For HfSiSnO6 (P2), which strain along [010] under uniaxial stress brings the minimum direct gap to 3.421 eV, within 0.005 eV? Each trial is an LDA calculation in GPAW. The available settings are -3, -1.5, 0, +1.5 and +3 %. There are no runs at any other setting.

The first calculation, at 0 %, yields 3.451 eV. Too high, and one run alone gives no direction. At −3 % the result is 3.484 eV. A straight line through the last two runs reaches the target at about +2.7 %. The nearest available setting is +3 %, which gives 3.384 eV. Between 0 % and +3 % the result crosses the target. So +1.5 % next, giving 3.421 eV. That is close enough to 3.421 eV, within the tolerance, so the search ends after four runs.